Question: which of 13 crystals that contain tantalum has a formation energy of −2.4453 eV/atom, within 0.1000 eV/atom? Method: PBEsol in VASP 6.6.1, one candidate per run. Known values of mean atomic mass for the candidates:

<table>
<tr><th>candidate</th><th>mean atomic mass (u)</th></tr>
<tr><td>TaMo2 (I4/mmm)</td><td>124.28</td></tr>
<tr><td>Ta3VSi4 (Pmmm)</td><td>88.27</td></tr>
<tr><td>TaAg2Pt2 (Cm)</td><td>157.37</td></tr>
<tr><td>TaWO5 (Amm2)</td><td>63.54</td></tr>
<tr><td>Ti4Ta2CrAlC4 (P-6m2)</td><td>56.70</td></tr>
<tr><td>TaAlO4 (I-4m2)</td><td>45.32</td></tr>
<tr><td>Hf2TiTaO8 (P2)</td><td>59.48</td></tr>
<tr><td>Ta3Nb3P4N2 (P1)</td><td>81.12</td></tr>
<tr><td>K2SrTa2O7 (I4/mmm)</td><td>53.31</td></tr>
<tr><td>TaNiSiGe (Pm)</td><td>85.09</td></tr>
<tr><td>TiTaAlC (P-6m2)</td><td>66.95</td></tr>
<tr><td>Ta4WMo3N8 (C2/m)</td><td>81.72</td></tr>
<tr><td>ScTaPb2O6 (P4/mmm)</td><td>73.63</td></tr>
</table>

Earlier data on crystals that contain tantalum link the mean atomic mass to the formation energy. A higher mean atomic mass there mostly means a higher formation energy. This directs the search.

The first candidate is Ta3Nb3P4N2. Its formation energy comes out at −0.8890 eV/atom.

Too high. TaAlO4 is chosen next for its lower mean atomic mass of 45.32 u. The result is −2.9638 eV/atom.

The last two points, joined by a straight line, reach the target near a mean atomic mass of 54.27 u. K2SrTa2O7 is the nearest candidate left (53.31 u). It gives −2.8374 eV/atom.

Too low. TaWO5 is chosen next for its higher mean atomic mass of 63.54 u. The result is −2.4726 eV/atom.

TaWO5 gives −2.4726 eV/atom, which matches −2.4453 eV/atom within the tolerance. The search used four runs.